### Finding the biaxial strain in the (110) plane that gives Rb2SnBr6 (Fm-3m) a wanted density

The aim is to find the biaxial strain in the (110) plane at which Rb2SnBr6 (Fm-3m) has a density of 4.16 g/cm³, to within 0.01 g/cm³. Runs are made with PBEsol in VASP. The available settings are -1.5, 0, +1.5 and +3 %. Runs at other values are not possible.

Starting at 0 %, the value comes out as 4.26 g/cm³. Current value: too high. Because stretching a crystal usually lowers its density, the search moves toward +1.5 %. Result: 4.17 g/cm³. Since this lies within the tolerance, the setting is accepted and the search ends.